Step by step: setting the lattice thermal conductivity at 300 K of AlBPN (P3m1) with the pressure

We look for the pressure at which AlBPN (P3m1) has a lattice thermal conductivity at 300 K of 200.1 W/(m K). A result within 2.0 W/(m K) of this counts as a match. All runs use PET-OMat-S+D3(BJ) in UPET 0.3.1. Before we look for an answer, keep in mind that calculations can only be run at a fixed set of settings, namely 0, 2, 4 and 8 GPa.

To start, we run the calculation at 0 GPa. It gives 186.7 W/(m K). A value that is too low at an extreme setting narrows the search a good deal: only the settings on one side are left. Following this, we move on to 4 GPa. The calculation gives 204.4 W/(m K). The target lies between the results at 0 GPa and 4 GPa, so the next run is at 2 GPa, which lies between them. It gives 196.2 W/(m K). Here no available setting gives the target. The neighbouring settings 2 GPa and 4 GPa give results on either side of 200.1 W/(m K), yet both fall outside the tolerance. The nearest result comes from 2 GPa, which gives 196.2 W/(m K). If we draw a straight line between the two results, it meets the target at about 3.0 GPa.